The question addressed here is what pressure gives Cd3Te2Se (Imm2) a lattice parameter b of 13.07 Å, to within 0.03 Å. Each step is a calculation with PET-MAD-S 1.6, carried out in UPET. The available settings are limited to 0, 2, 4 and 8 GPa.

A first calculation at 0 GPa returns 13.64 Å. It is known that pressure usually shortens the lattice parameters. As the value at this point was too high, 4 GPa was chosen next and returned 13.29 Å.

A straight line through the last two runs reaches the target at about 6.5 GPa. The nearest available setting is 8 GPa, which gives 13.06 Å. As this is close enough to the target of 13.07 Å, no further runs were needed.